The density of states near the Fermi level was to come to 0.217 states/eV per atom, within 0.010 states/eV per atom, for one of 9 crystals of two elements. The candidates were calculated singly with HSE06 in VASP 6.6.1. These calculations used structures relaxed previously with r2SCAN. The candidates, with their mean atomic mass as already known:

```json
[
  {"candidate": "Mo3C2", "structure": "P4/mbm", "mean atomic mass (u)": 62.4},
  {"candidate": "AlP", "structure": "rock salt", "mean atomic mass (u)": 29.0},
  {"candidate": "InAs", "structure": "NiAs type", "mean atomic mass (u)": 94.9},
  {"candidate": "TiIr", "structure": "CsCl type", "mean atomic mass (u)": 120.0},
  {"candidate": "YP", "structure": "CsCl type", "mean atomic mass (u)": 59.9},
  {"candidate": "SiGe", "structure": "NiAs type", "mean atomic mass (u)": 50.4},
  {"candidate": "ZnTe", "structure": "rock salt", "mean atomic mass (u)": 96.5},
  {"candidate": "ZrTe", "structure": "NiAs type", "mean atomic mass (u)": 109.4},
  {"candidate": "ScB2", "structure": "P6/mmm", "mean atomic mass (u)": 22.2}
]
```

Previous results for crystals of two elements indicated that the density of states near the Fermi level mostly rose with the mean atomic mass, those with a higher mean atomic mass having a higher density of states near the Fermi level. The search followed this. SiGe came first and gave a density of states near the Fermi level of 0.294 states/eV per atom. The result was too high. Next came AlP, with a lower mean atomic mass of 29.0 u, which gave 0.246 states/eV per atom. Being too high, the result pointed to a lower mean atomic mass. ScB2 (22.2 u) was calculated next and gave 0.215 states/eV per atom. The crystal sought had been found, after three runs.